# Selecting from crystals of space group P4/mmm by shear modulus

The search covers 11 crystals of space group P4/mmm and seeks a shear modulus of 48.92 GPa, within 5.00 GPa, using r2SCAN in VASP 6.6.1 for one candidate after another.

The following table gives the volume per atom of each candidate from earlier calculations.

| candidate | volume per atom (Å³) |
|---|---|
| SrCaS2 | 25.549 |
| Mg3ZnO4 | 9.377 |
| WSO2 | 17.041 |
| HfSF2 | 20.343 |
| TiTaSi2 | 16.703 |
| Sc5InN6 | 11.689 |
| Sc3AlN4 | 10.790 |
| LaAu3 | 22.583 |
| TiMoN2 | 9.823 |
| YBi2ClO4 | 16.746 |
| LaPt2Sn | 21.456 |

Among crystals of space group P4/mmm, a larger volume per atom mostly goes with a lower shear modulus, according to earlier results. The search uses this to choose candidates. A calculation for Sc5InN6, the first candidate, gives a shear modulus of 151.23 GPa. That is too high, so the next candidate has a larger volume per atom: LaAu3, with a volume per atom of 22.583 Å³. It gives 12.27 GPa. A straight line through the last two results reaches the target at a volume per atom near 19.710 Å³. Nearest among those left is HfSF2 (20.343 Å³), with a result of 50.22 GPa. The search ends with HfSF2, which gives 50.22 GPa and so meets the target of 48.92 GPa. It took three runs.